For MoSeS (P3m1), the aim is a minimum direct gap of 1.473 eV, within 0.020 eV. The question is what biaxial strain in the (0001) plane gets there, and HSE06@PBE calculations in GPAW 26.7.0 answer it. The atoms sit where a prior relaxation with PBE+D3(BJ) placed them. The search is confined to -0.75, 0, +0.75 and +1.5 %, as these are the only settings at which runs can be made.

The first run, at 0 %, gives 1.350 eV.
With the value too low and no direction yet known, the next calculation goes to -0.75 %. It returns 1.464 eV.
That is within the tolerance, so the search ends after two runs.